The question is at which biaxial strain in the (0001) plane the mean nearest-neighbour distance of MnB2 (P6/mmm) equals 1.9192 Å, to within 0.0040 Å. It is answered by PBEsol calculations carried out in GPAW. Runs are available only at the following settings: -3, -1.5, 0, +1.5 and +3 %.

Run 1, at -1.5 %: 1.8817 Å.

Because stretching a crystal usually moves its atoms apart, and the value obtained so far is too low, the search moves to +1.5 %. This run gives 1.9217 Å.

This value lies within the tolerance around the target of 1.9192 Å, so the search stops here.

Between the calculated points, 1.9192 Å would be reached near +1.31 %, as obtained by interpolation.